**Finding the thickness of a hydrogen-capped film with (10-10) faces at which SiC (wurtzite) has the desired minimum direct gap**

Calculations with LDA, run in CP2K, are used to find the thickness of a hydrogen-capped film with (10-10) faces that gives SiC (wurtzite) a minimum direct gap of 3.21 eV within 0.02 eV. The available settings are limited to 8, 10.7, 13.4 and 16.1 Å, and no runs can be made at other values.

A first run is made at 10.7 Å. It gives 3.06 eV. This is too low. One run does not show which direction to take, so a second run is made at 13.4 Å. It gives 2.98 eV. Since the last step went in the wrong direction, 8 Å is tried next. The result is 3.22 eV. This value meets the tolerance, and no further runs are needed.